# Screening crystals that contain calcium for a target bulk modulus

The goal is a bulk modulus of 65.65 GPa, within 3.00 GPa, among 13 crystals that contain calcium. The candidates are calculated one by one with MACE-MPA-0 in MACE 0.3.16. We start from the volume per atom of each candidate, which earlier calculations provide, as shown in the following table.

| candidate | structure | volume per atom (Å³) |
|---|---|---|
| Ca3BiAs2P | P-6m2 | 35.851 |
| CaNbNO2 | P4mm | 13.869 |
| CaMgTi2P4 | P4/mmm | 18.024 |
| CaFe2Se4 | spinel | 22.230 |
| Ca3GaN3 | P4/mmm | 16.490 |
| CaLaPO | R-3m | 22.598 |
| Ca3GeS | Pnma | 28.358 |
| Ca2SeSO6 | Pmn2_1 | 14.648 |
| Ba2Ca2BiSbS | I4mm | 36.604 |
| CaOsS3 | Pnma | 18.546 |
| BaCa3Sb2O | I4mm | 28.653 |
| CaMg2WO6 | P2_1/c | 12.000 |
| Ca2Ag2SbAs | Pmm2 | 25.045 |

Among crystals that contain calcium, a larger volume per atom has mostly gone together with a lower bulk modulus in earlier results. We use this to choose the next candidate. A first calculation for CaMgTi2P4 gives a bulk modulus of 82.28 GPa. That is too high, so a crystal with a larger volume per atom is next: CaLaPO, whose volume per atom is 22.598 Å³. It gives 66.59 GPa. This crystal therefore fulfils the search, which ends after two runs.